The task was to find, by calculation with MACE-MPA-0 in MACE 0.3.16, the pressure at which Hf2SnSe6 (Immm) has a density of 7.61 g/cm³ within 0.04 g/cm³. I should say that runs are possible at 0, 1, 2 and 4 GPa and at nothing in between.

The first run was at 2 GPa, with a result of 7.53 g/cm³. Up to now the value is too low. It is known that pressure raises the density. Following that, the search moves on to 4 GPa, where the result is 7.73 g/cm³. The search ends without a setting that meets the tolerance. The target of 7.61 g/cm³ falls between the results for 2 GPa and 4 GPa, which are neighbours among the available settings, yet neither is close enough. The nearer one is 2 GPa, with 7.53 g/cm³, and a straight line between the two results reaches the target at about 2.8 GPa.